**Screening of crystals of two elements for elastic constant C44**

The search seeks, among 9 crystals of two elements, one with an elastic constant C44 of 26 GPa to within 2 GPa, calculating each candidate in turn with CHGNet 0.3.0 in the chgnet package. Earlier calculations provide the mean nearest-neighbour distance for every candidate, as shown below.

| candidate | mean nearest-neighbour distance (Å) |
|---|---|
| SnO2 (P4_2/mnm) | 2.090 |
| LuZn (CsCl type) | 3.033 |
| NbIr3 (Cu3Au type) | 2.782 |
| YAs (rock salt) | 2.914 |
| HfV (CsCl type) | 2.852 |
| AlAs (zinc blende) | 2.483 |
| TaN (rock salt) | 2.213 |
| PbS (rock salt) | 3.006 |
| SiC (zinc blende) | 1.896 |

Among crystals of two elements, a larger mean nearest-neighbour distance has mostly gone with a lower elastic constant C44 in earlier results. The choice of candidates follows this rule.

1. Calculation begins with PbS, whose elastic constant C44 is 6 GPa.
2. Since the value is too low, NbIr3 follows, with its smaller mean nearest-neighbour distance of 2.782 Å. The result is 55 GPa.
3. A straight line through the last two results puts the target at a mean nearest-neighbour distance of about 2.915 Å. Of those left, YAs comes nearest (2.914 Å) and gives 8 GPa.
4. The last two results, joined by a straight line, point to a mean nearest-neighbour distance near 2.863 Å. Among those left, HfV at 2.852 Å is closest, and it gives 17 GPa.

The results so far and the search rule place the sought crystal at a mean nearest-neighbour distance between 2.782 Å and 2.852 Å, but none of the remaining candidates falls in this range. The closest result, 17 GPa, was obtained for HfV.